## Strain normal to the plane of MgScS2I (I-4m2) as a function of biaxial strain in the (001) plane

I ran BLYP in VASP to find the biaxial strain in the (001) plane at which MgScS2I (I-4m2) reaches a strain normal to the plane of -0.831 %. The tolerance was 0.200 %. The settings available to me are -1.5, -0.75, +0.75 and +1.5 %, and nothing in between.

Starting at -1.5 %, I got 1.544 %.

The current value is too high. The relevant fact here is that a crystal that is stretched in a plane usually gets thinner across it. Following it, the next setting is +0.75 %. That run gives -0.770 %.

This one is within the tolerance. The search is finished.